This search covers 13 crystals that contain aluminium. The target is an effective hole mass of 0.28 mₑ, within 0.04 mₑ. LDA calculations in VASP are run for one candidate at a time. The table below gives the minimum direct gap of each candidate, taken from earlier calculations.

```
candidate       structure  minimum direct gap (eV)
Al5GaN6              P31m                     3.96
AlGa6InAs6P2           Cm                     0.59
ScAl4GaN6            P3m1                     2.97
AlP           zinc blende                     3.21
ScAlO3               R-3c                     3.97
Al2Ga3InN6             Cm                     2.02
Al2AsP              P-4m2                     1.32
ScAl2BiO6           I-42m                     2.69
AlGaIn2As2P2         Pmm2                     0.75
YAlGa2As4              Pm                     0.72
Al3Ga2As5             R3m                     1.08
BaHfAl2O6             R32                     3.24
ZnAlBS4               I-4                     2.97
```

For crystals that contain aluminium, earlier results link the minimum direct gap and the effective hole mass. Where the minimum direct gap is larger, the effective hole mass is mostly larger. This guides the selection. First, ZnAlBS4 is calculated. The result is 1.04 mₑ. Too high, so we move to a smaller minimum direct gap. The candidate is AlGa6InAs6P2, at 0.59 eV. The calculation yields 0.12 mₑ. The target is estimated at a minimum direct gap of about 1.00 eV by a straight line through the last two points, and Al3Ga2As5, with 1.08 eV, is the closest remaining choice. It gives 0.16 mₑ. A straight line through the last two results puts the target at a minimum direct gap of about 2.55 eV. Of the crystals left, ScAl2BiO6 comes nearest with 2.69 eV, and it gives 0.96 mₑ. From a linear estimate through the last two points, the target lies at a minimum direct gap of about 1.32 eV. Al2AsP, at 1.32 eV, comes closest and returns 0.28 mₑ. This is the crystal that was looked for. No further candidates need to be checked.